Target: a transverse strain of -0.55 % for Zn2Cd3S5 (R3m), within 0.05 %. Calculations with Stillinger-Weber in LAMMPS 22 Jul 2025 search over strain along [11-20] under uniaxial stress. Available settings for runs: -2, -1, +1 and +2 %, and none in between.

A first calculation at -1 % yields 0.27 %.

The current value is too high. As a crystal that is stretched in one direction usually shrinks across it, the search steps to +2 % and obtains -0.52 %. That meets the target of -0.55 % within tolerance. The search stops here, after two runs.